Among 12 films that contain titanium, I searched for one with a density of states near the Fermi level within 0.02 states/eV per atom of 0.35 states/eV per atom, calculating the candidates one at a time with PBEsol in VASP. I start from the mean nearest-neighbour distances obtained in earlier calculations, which the table below gives for each candidate.

```
candidate        crystal structure                    film  mean nearest-neighbour distance (Å)
TiWN(11-20)                   P3m1                   4.5 Å                                 1.98
Ti2AlPt2As(100)             Pmn2_1                   3.9 Å                                 2.52
ZrTiSi2(100)                Pmn2_1                   9.2 Å                                 2.50
TiTaC2(110)                 P4/mmm                   4.4 Å                                 2.13
Ti2GaSeS2(100)                  C2                  14.1 Å                                 2.44
TiSi2(001)                       –  8 Å, Ti at the surface                                 2.51
Ti3Al2Ga(100)                 C2/m                  12.6 Å                                 2.75
Hf2TiCN2(11-20)               P3m1                   9.5 Å                                 2.13
Ti2N(001)                 I4_1/amd                  13.2 Å                                 2.04
TiRu2W(110)                 P4/mmm                   8.4 Å                                 2.58
TiAlCoNi(110)                 P4mm                   4.1 Å                                 2.39
TiAl3(100)                  I4/mmm                   7.6 Å                                 2.70
```

I relied on a trend seen in earlier results for films that contain titanium: where the mean nearest-neighbour distance is larger, the density of states near the Fermi level is mostly higher as well. For the first candidate, TiAl3(100), the density of states near the Fermi level is 0.74 states/eV per atom. The result lies above the target, so the next candidate was TiTaC2(110), with a smaller mean nearest-neighbour distance of 2.13 Å. Its result is 0.36 states/eV per atom. The candidate TiTaC2(110) gives 0.36 states/eV per atom and meets the target of 0.35 states/eV per atom, after two runs.